A search of crystals that contain lead for a chosen density of states near the Fermi level

Which of 14 crystals that contain lead comes to a density of states near the Fermi level of 0.39 states/eV per atom, give or take 0.02 states/eV per atom? To find out, r2SCAN calculations in VASP 6.6.1 are run for one candidate at a time. Before these calculations, each structure was relaxed with PBE.

The mean atomic mass of every candidate is already known and is listed below.

```
candidate    structure  mean atomic mass (u)
GePb2C           P-4m2                 124.8
RhPb2           I4/mcm                 172.4
CuPbSO            Pmmm                  79.7
SnPbBiSb           R3m                 164.2
Sr2In2SnPb        P3m1                 121.8
SnPbBiP            R3m                 141.5
Si2Pb             P3m1                  87.8
Ni3PtSi2Pb2         Pm                 105.2
TaAuPb2O6        Fm-3m                  88.8
LaSn2PbO6          R32                  68.0
Na2CdPb          F-43m                  91.4
GePbBiP            R3m                 129.9
Au2PbSb2          Cmcm                 168.9
Na2SnPbO4        P-6m2                  54.5
```

Among crystals that contain lead, a higher mean atomic mass has generally gone together with a higher density of states near the Fermi level in earlier results, which helps to decide which candidate to try. Starting with CuPbSO, the calculation gives 0.33 states/eV per atom. The value is too low, which points to a higher mean atomic mass. The next choice, Na2CdPb at 91.4 u, yields 0.14 states/eV per atom. The result for Na2CdPb moved away from the target, against the rule of thumb, so the mean atomic mass is clearly not all that counts. The search continues nonetheless. As the result is too low, the search moves to a higher mean atomic mass and takes SnPbBiSb (164.2 u), which comes out at 0.50 states/eV per atom. Following a straight line through the last two results, the target should lie at a mean atomic mass of about 142.0 u. The nearest candidate still available is SnPbBiP, with 141.5 u, and it gives 0.39 states/eV per atom. This meets the target of 0.39 states/eV per atom within the tolerance, so this crystal is the match, after four runs.